### Search for the biaxial strain in the (001) plane that gives TiSi2C3 (I-4m2) the wanted maximum zone-centre phonon frequency without LO shift

At which biaxial strain in the (001) plane does the maximum zone-centre phonon frequency without LO shift of TiSi2C3 (I-4m2) reach 808.69 cm⁻¹, within 1.00 cm⁻¹? This was determined with PBEsol calculations in Quantum ESPRESSO. Runs are restricted to -1, -0.5, 0, +0.5 and +1 %.

Starting at -0.5 %, the calculation yields 830.10 cm⁻¹. A second run at -1 % is needed, since the first value lies above the target and says nothing about the direction. It returns 837.15 cm⁻¹.

A linear estimate from the last two points puts the target near +1.02 %, so the next run is at +1 %, the closest available setting. It yields 809.20 cm⁻¹. This lies within the tolerance, so the search ends here.

The table below collects every run from the preceding text, in the order of execution.

| strain (%) | max. phonon at Γ, no LO shift (cm⁻¹) |
|---|---|
| -0.5 | 830.10 |
| -1 | 837.15 |
| 1 | 809.20 |